This page tracks a search through 12 films that contain tin for an ionisation energy of 6.158 eV within 0.100 eV, with each candidate calculated separately in CP2K 2026.2 at the PBE level.

We start from the mean nearest-neighbour distance of each candidate, which earlier calculations provide, as shown in the following table.

| candidate | crystal structure | film | mean nearest-neighbour distance (Å) |
|---|---|---|---|
| HfSnO4(001) | P2/c | 10.6 Å | 2.0577 |
| SnPbSeS(11-20) | R3m | 6.4 Å | 2.6745 |
| SnSiO4(010) | Cmmm | 6.4 Å | 1.8658 |
| GeSnO4(001) | P2_1/c | 10.2 Å | 1.8931 |
| SrSnO3(001) | Pnma | 8.7 Å | 2.1559 |
| PtSnS(001) | P2_13 | 12.2 Å | 2.4769 |
| SiSn2C(11-20) | P3m1 | 7.8 Å | 2.2822 |
| Sn2SeS(11-20) | R-3m | 8.4 Å | 2.7217 |
| GeSnTeS(010) | Cm | 8.4 Å | 2.6246 |
| SnS(010) | Pnma | 8.0 Å | 2.5797 |
| SnO2(100) | rutile | 7.2 Å | 2.0664 |
| ZnSnO3(100) | C2/m | 12.6 Å | 1.9893 |

The choice is guided by a pattern seen in earlier results for films that contain tin: a larger mean nearest-neighbour distance mostly comes with a lower ionisation energy.

Starting with SnPbSeS(11-20), the ionisation energy is 4.453 eV.

Because the result is too low, we choose SiSn2C(11-20) next, whose mean nearest-neighbour distance of 2.2822 Å is smaller. Its value is 4.763 eV.

Below target. A candidate with a smaller mean nearest-neighbour distance is taken: GeSnO4(001), mean nearest-neighbour distance = 1.8931 Å, giving 7.160 eV.

Drawing a straight line through the two latest results suggests a mean nearest-neighbour distance of roughly 2.0558 Å. The closest remaining crystal is HfSnO4(001), at 2.0577 Å, which yields 6.019 eV.

Below target. The next choice is ZnSnO3(100), with a smaller mean nearest-neighbour distance of 1.9893 Å. Its result is 6.220 eV.

That matches the target of 6.158 eV closely enough, and this crystal is the one the search was after.